### Search over pressure for a target mean nearest-neighbour distance in Ge5PbC2 (P3m1)

This section determines the pressure at which Ge5PbC2 (P3m1) has a mean nearest-neighbour distance of 2.195 Å, within 0.001 Å, using rev-vdW-DF2 in VASP. For this search, the permitted settings are 0, 0.5, 1 and 1.5 GPa and no others.

The first run, at 0 GPa, gives 2.205 Å. Because pressure usually brings the atoms closer together, a value that is too high calls for a move toward 1 GPa. The run there gives 2.198 Å.

The last two runs, joined by a straight line, point to about 1.43 GPa. Taking the nearest setting, 1.5 GPa, gives 2.195 Å. That is close enough to 2.195 Å, so the search stops after three runs.